At which biaxial strain in the (010) plane does the mean nearest-neighbour distance of Mn5Pd3Pt2 (P2/m) reach 2.7038 Å, within 0.0020 Å? Calculations with PBE in VASP answer this. The choice of setting is limited to 0, +1.2, +2.4 and +3.6 %.

The calculation at +3.6 % comes first. It gives 2.7432 Å. The value so far is too high. We know that stretching a crystal usually moves its atoms apart. So the next setting is +1.2 %. It gives 2.7166 Å. A straight line through the last two runs reaches the target at about 0.0 %. The nearest available setting is 0 %. It gives 2.7041 Å. The value lies within the tolerance, so we stop.